Which of 12 crystals that contain ruthenium has a minimum direct gap of 0.25 eV, within 0.02 eV? The minimum direct gap is calculated with PBE in GPAW, one candidate at a time.

From previous calculations, the formation energy of each candidate is as follows.

| candidate | formation energy (eV/atom) |
|---|---|
| Ru2Sb2TeS (P2_1) | −0.330 |
| RuAs2 (Pnnm) | −0.378 |
| TiFe2RuO6 (R3) | −1.589 |
| RuSe2 (Pnnm) | −0.409 |
| RuSi (P2_13) | −0.609 |
| RuAsP (Pmn2_1) | −0.495 |
| Sr2RuMoO6 (I4/m) | −2.165 |
| RuOsAs4 (P2/m) | −0.292 |
| RuTeSe (Pmn2_1) | −0.357 |
| Ru4Si3Ge (R3) | −0.513 |
| RuSi (zinc blende) | 0.295 |
| ZrRuN2 (R-3m) | −0.712 |

Within crystals that contain ruthenium, earlier results suggest that a higher formation energy mostly means a larger minimum direct gap. Candidates picked with that in mind.

Began with RuSe2 and got 1.10 eV. Going to a lower formation energy because the value is too high: TiFe2RuO6, formation energy −1.589 eV/atom, result 0.24 eV. This is the crystal sought (target 0.25 eV). Search stopped after two runs.